### Dependence of the electron affinity of SnS2 (single layer) on biaxial strain in its plane

The task is to locate the biaxial strain in its plane for which the electron affinity of SnS2 (single layer) equals 5.08 eV, with a tolerance of 0.01 eV. All runs use r2SCAN in VASP. Because the runs were restricted to -2.4, -1.2, 0, +1.2 and +2.4 %, intermediate settings are not considered here.

At -2.4 %, the initial calculation yields 5.00 eV.

Because the opening run at the extreme end of the range already produced a value below the target, the search could move in one direction only. At -1.2 % the result was 5.08 eV. In total two runs were needed, as this result falls within the tolerance.